Which of 11 crystals that contain phosphorus reaches a band gap of 1.429 eV, within 0.100 eV? To answer this, I computed the band gap of one candidate at a time with MS2 in GPAW. The crystal structures were relaxed beforehand with r2SCAN.

The candidates and their known mean atomic masses are shown in the table below.

```
candidate      structure  mean atomic mass (u)
Ge3P4              P-43m                 48.83
GaPO4                I-4                 27.45
NbP            rock salt                 61.94
AlGa3P4               Cm                 45.01
Nb4AsP3               C2                 67.43
AlGaInP3            P3m1                 50.74
AlGaIn2AsP3           Cm                 61.77
KInP2S7               C2                 40.03
BaSbPO2           P4/mmm                 64.41
Cs4HgP2             R-3m                113.45
InP          zinc blende                 72.90
```

The choice of candidates was guided by earlier results for crystals that contain phosphorus, in which a higher mean atomic mass was mostly accompanied by a smaller band gap. The search opened with InP, which yielded 1.009 eV. This is too low, so I turned to a crystal with a lower mean atomic mass: Nb4AsP3, whose mean atomic mass is 67.43 u. It gave 0.000 eV. For Nb4AsP3 the value moved away from the target rather than toward it. The mean atomic mass therefore does not account for everything, but I kept using it as a guide. Since the result is below the target, the next candidate was AlGa3P4, with a lower mean atomic mass of 45.01 u. This gave 1.921 eV. Drawing a straight line through the two most recent points, I expect the target at a mean atomic mass of roughly 50.75 u. I therefore calculated AlGaInP3, whose mean atomic mass of 50.74 u is the closest left, and obtained 1.593 eV. That is too high. Moving to a higher mean atomic mass, I calculated AlGaIn2AsP3, whose mean atomic mass is 61.77 u, and found 1.405 eV. With this result inside the tolerance, I identified this crystal as the one sought.